Finding the pressure at which ZrPbSeO2 (P4/mmm) reaches a target maximum zone-centre phonon frequency without LO shift

The question addressed here is the pressure needed for the maximum zone-centre phonon frequency without LO shift of ZrPbSeO2 (P4/mmm) to reach 502.68 cm⁻¹ within 5.00 cm⁻¹. It is answered by PBEsol calculations run in Quantum ESPRESSO 7.5. Calculations are available only at 0, 2.5, 5, 7.5 and 10 GPa.

At 0 GPa, the starting point, the value is 405.08 cm⁻¹.

A value that is too low at the extreme setting of the range leaves only one direction open. The search continued with 5 GPa and obtained 456.29 cm⁻¹.

A linear estimate from the last two runs places the target near 9.5 GPa. The closest setting that can be used is 10 GPa, and it yields 502.95 cm⁻¹.

This lies within the tolerance, and the search ends after three runs.